Using PET-OMat-S in UPET 0.3.1, we look for the share of Cd replaced by Ag that brings the lattice parameter a of Cd (fcc) to 4.444 Å, with a tolerance of 0.020 Å. The available settings are limited to 0, 12.5, 75 and 100 %.

At 75 %, the first calculation yields 4.204 Å. The result falls short of the target, but one point alone gives no direction. A second run at 100 % yields 4.149 Å.

That moved away from the target. The next run is on the other side, at 0 %, and gives 4.492 Å. Drawing a straight line through the last two results, we expect the target near 14 %. We take the closest available setting, 12.5 %, and get 4.434 Å. The result is close enough to the target, so we are done after four runs.